### Screening crystals of space group C2/m for a set maximum zone-centre phonon frequency without LO shift

The task: find, among 10 crystals of space group C2/m, a crystal whose maximum zone-centre phonon frequency without LO shift comes within 30.0 cm⁻¹ of 440.7 cm⁻¹. VASP computes one candidate after the other with PBEsol.

Earlier work has calculated the mean nearest-neighbour distance for all candidates. The table lists them.

```
candidate,mean nearest-neighbour distance (Å)
Sr2AgAuO4,2.158
K2LaAlTe4,3.065
Si3SnO8,1.808
InAg,2.846
Li5SbO5,1.969
CoSi,2.305
Mg2As2O7,1.766
YSc2Ga3N6,2.084
K2LaLuTe4,3.162
WMoSi2Ge2,2.628
```

For crystals of space group C2/m, earlier results link the two properties in opposite directions: where the mean nearest-neighbour distance is larger, the maximum zone-centre phonon frequency without LO shift is mostly lower. That pattern steers the search.

1. First up is InAg, yielding 160.9 cm⁻¹.
2. The result falls short. The next candidate, Sr2AgAuO4, has a smaller mean nearest-neighbour distance of 2.158 Å and yields 559.5 cm⁻¹.
3. Drawing a straight line through the latest two points, we expect the target at a mean nearest-neighbour distance of about 2.363 Å. CoSi, with 2.305 Å, is the nearest choice and returns 437.8 cm⁻¹.

This crystal fits the target, and the search finishes after three runs.